We want the strain along [0001] under uniaxial stress at which Ga2In2AsN3 (P3m1) has a mean nearest-neighbour distance of 2.0607 Å, with a tolerance of 0.0005 Å. Each run is a PBEsol calculation in VASP 6.6.1. For this question, the set of allowed settings is fixed: -1.6, -0.8, 0, +0.8 and +1.6 %.

At 0 %, the first run gives 2.0634 Å.

The next run uses -0.8 % and gives 2.0610 Å. This choice follows from two facts: the value so far is too high, and stretching a crystal usually moves its atoms apart. This result is within the tolerance, and the search ends after two runs.